LDA calculations in VASP 6.6.1 are used to find the biaxial strain in its plane at which Si3H (single layer) has an ionisation energy of 4.88 eV, to within 0.02 eV. Only the settings -2, -1, 0, +1 and +2 % are open for runs.

Initial setting 0 % gives 4.71 eV. The value is below the target, and the direction is not yet known. Second run at −2 % gives 4.50 eV.

Drawing a straight line through the last two results gives about +1.6 %. +2 % is the nearest setting and yields 4.88 eV. This is within the tolerance, so the search ends.